At which strain along [010] under uniaxial stress does the mean nearest-neighbour distance of GaIn5As2P4 (P1) reach 2.4717 Å, within 0.0008 Å? This is determined here through PBEsol calculations in VASP 6.6.1. Results can be obtained at -3, -2, -1 and 0 %. Intermediate or additional settings are not available.

At 0 %, the initial calculation yields 2.4827 Å. At this stage the result is too high. It is known that stretching a crystal usually moves its atoms apart. The search therefore moves to -1 %, where the value is 2.4775 Å.

On a linear estimate from the last two runs, about -2.1 % is required. The run at -2 %, closest to this, gives 2.4722 Å. With this result inside the tolerance, the search stops.